### Finding a crystal with a given formation energy among crystals that contain aluminium

This study searches among 12 crystals that contain aluminium for one with a formation energy of −0.89 eV/atom, to within 0.10 eV/atom, calculating candidates one by one with PBEsol in VASP.

For all candidates, the mean atomic mass is known in advance, as shown below.

```
candidate     structure  mean atomic mass (u)
MgTiAl2N4         P-6m2                  22.8
Sc2AlBiO6            R3                  42.2
Al2NiAg             R3m                  55.1
Y2ScAlN4            R3m                  38.2
Al2Co3Rh3         P-6m2                  67.4
Al3Cu2Ag           Fmm2                  52.7
MnAlFeAu          F-43m                  83.7
Al2GaInS6         P-3m1                  43.1
AlInCo6N2        P4/mmm                  52.3
LaY2AlO6         Cmc2_1                  44.0
Al2Ga4SbAs4P         C2                  65.4
Al4Rh3           I4/mmm                  59.5
```

Earlier results for crystals that contain aluminium show that those with a higher mean atomic mass mostly have a higher formation energy. This trend guides the choice of the next candidate. Starting with MnAlFeAu, we obtain −0.12 eV/atom. The result lies above the target, so the next choice is Al2Co3Rh3, with a lower mean atomic mass of 67.4 u. This gives −0.28 eV/atom. To bring the value down toward the target, we move to a lower mean atomic mass with Al4Rh3, whose mean atomic mass is 59.5 u. Its result is −0.91 eV/atom. That value is close enough to the target of −0.89 eV/atom, so this crystal is the one sought.